At which strain along [0001] under uniaxial stress does the volume per atom of PbTe (NiAs type) reach 34.02 Å³, within 0.01 Å³? We answer this with PBEsol calculations in VASP 6.6.1. We pick the answer from -2, -1, 0, +1 and +2 %, because those are the only settings we can run.

Our first run uses +2 % and returns 34.05 Å³.

The current value is too high. Physics tells us that stretching a crystal usually gives it more volume. On that basis we pick +1 % next and get 34.02 Å³. That is close enough to the target of 34.02 Å³, and the search ends.